The aim is to find, among 11 crystals of two elements, one whose minimum direct gap comes to 1.87 eV, within 0.20 eV. I ran MS2 in GPAW for one candidate at a time. The structures used here had already been relaxed with rev-vdW-DF2.

I already had the mean atomic mass of each candidate. The list follows.

```
candidate	structure	mean atomic mass (u)
BN	rock salt	12.4
WS2	R3m	82.7
Sn5O6	P2_1/c	62.7
GeS	wurtzite	52.3
BN	zinc blende	12.4
AlN	P6_3/mmc	20.5
GeS	R3m	52.3
BN	R3m	12.4
MoTe2	P6_3/mmc	117.0
WTe2	R3m	146.3
SnSe	Pnma	98.8
```

Among crystals of two elements, the earlier calculations mostly pair a higher mean atomic mass with a smaller minimum direct gap. I applied this rule only to crystals of two elements when choosing the next candidate.

1. For the first candidate, BN (zinc blende), I obtained 9.75 eV.
2. That is too high, so I moved to a crystal with a higher mean atomic mass: MoTe2, at 117.0 u. It gave 1.03 eV.
3. A linear estimate from the last two results points to a mean atomic mass of about 106.9 u. Among those left, SnSe with 98.8 u comes closest, and its result was 0.70 eV.
4. Here SnSe went the wrong way, contrary to the rule of thumb. Clearly more than the mean atomic mass matters, and I went on from there. To bring the value up, I turned to a crystal with a lower mean atomic mass. That was WS2, at 82.7 u, which gave 1.93 eV.

Since this result is within the tolerance, I stopped here. This is the crystal the search was for.